## Crystals that contain selenium: locating a crystal with a chosen mean nearest-neighbour distance

This search covers 10 crystals that contain selenium. We seek a mean nearest-neighbour distance of 2.68 Å within 0.01 Å. Each candidate is calculated in turn with r2SCAN+rVV10 in VASP.

The known mean atomic masses of the candidates are as follows.

| candidate | mean atomic mass (u) |
|---|---|
| ZrPtSe2S2 (P-3m1) | 84.73 |
| BSe (R-3m) | 44.89 |
| WSe2 (R3m) | 113.93 |
| Tl3AsSeS2 (Cm) | 118.74 |
| Ge2Sb2Se5 (P3m1) | 87.07 |
| ZnSe (wurtzite) | 72.18 |
| GaInSe2 (P6_3mc) | 85.62 |
| HgPbSe2 (Cm) | 141.43 |
| Sn3SeS5 (P3m1) | 66.16 |
| MgSn5Se6 (P4mm) | 90.97 |

For crystals that contain selenium, mean atomic mass and mean nearest-neighbour distance mostly rise together in earlier results. A higher mean atomic mass therefore suggests a larger mean nearest-neighbour distance.

1. A first calculation, for Tl3AsSeS2, gives 2.60 Å.
2. Since the value is too low, we try HgPbSe2. Its mean atomic mass of 141.43 u is higher. The result is 2.68 Å.

This crystal matches the target of 2.68 Å. No further candidates are needed.